**The ionisation energy of films that contain magnesium and a search for a target value**

The task is to find, among 10 films that contain magnesium, a crystal whose ionisation energy is 5.58 eV to within 0.10 eV. I run PBE calculations in Quantum ESPRESSO 7.5 for one candidate after another.

From earlier calculations I already know the band gap of each candidate:

```
candidate         crystal structure                    film  band gap (eV)
Mg2TiSnO6(0001)                   –  9 Å, Sn at the surface          2.062
MgZn2CdS4(11-20)               P3m1                   6.0 Å          2.492
MgGeO3(100)                    C2/m                  11.6 Å          1.754
Mg5ZnO6(100)                   C2/m                   9.0 Å          1.599
MgZnTe2(11-20)                 P3m1                   8.9 Å          2.176
MgCu2O3(100)                   Pmmn                   8.1 Å          0.170
MgHf2O5(010)                   Cmcm                  10.4 Å          3.595
MgCO3(110)                     Pnma                   7.0 Å          3.792
Mg3PN(100)                     Pnma                   8.9 Å          0.994
Mg6SiGe2(100)                  Immm                   4.5 Å          0.363
```

Among films that contain magnesium, a larger band gap mostly goes with a higher ionisation energy, as earlier results show. This tells me which candidate to try. First I calculate Mg5ZnO6(100), which gives 4.44 eV. To bring the value up, I go to a crystal with a larger band gap: MgZn2CdS4(11-20) (2.492 eV). It gives 6.13 eV. A straight line through the last two results puts the target at a band gap of about 2.201 eV. Of the crystals left, MgZnTe2(11-20) comes nearest, with 2.176 eV, and it gives 5.60 eV. This is the crystal I was looking for, so the search ends here.